Calculations with r2SCAN in the unnamed plane-wave code are used to identify which of 11 crystals that contain aluminium has a longitudinal speed of sound of 3.289 km/s, to within 0.200 km/s. They are done one candidate at a time. The following table gives the known mean atomic mass of every candidate.

\begin{tabular}{lrr}
\hline
candidate & structure & mean atomic mass (u) \\
\hline
K2AlInTe4 & I-42m & 91.3 \\
AlIn3N4 & P3m1 & 53.4 \\
TiAlRu & I4mm & 58.6 \\
Ga3AlN4 & Pm & 36.5 \\
ZnAlInO4 & Imma & 38.7 \\
ScAlGa2N4 & P-42m & 33.4 \\
InAlN2 & P3m1 & 42.5 \\
TaAl10W & P312 & 52.9 \\
Al3CuP2Te2 & P-4m2 & 57.7 \\
Al4NiIr2Ru & Pmmm & 81.5 \\
Al3CuAg & P3m1 & 50.5 \\
\hline
\end{tabular}

For crystals that contain aluminium, earlier results indicate that a higher mean atomic mass mostly goes with a lower longitudinal speed of sound, and the choice of candidates is guided by this. We begin with InAlN2, which gives 7.069 km/s. Since the value lies above the target, K2AlInTe4 follows, with its higher mean atomic mass of 91.3 u. It yields 2.863 km/s. From the last two results, a linear estimate places the target near a mean atomic mass of 86.4 u. Al4NiIr2Ru, with 81.5 u, is the nearest candidate left and gives 6.164 km/s. After three runs, the search ends without a match. The results so far, together with the rule that guided the search, place the wanted crystal at a mean atomic mass between 81.5 u and 91.3 u, yet none of the remaining candidates falls within that interval. The closest result was obtained for K2AlInTe4, at 2.863 km/s.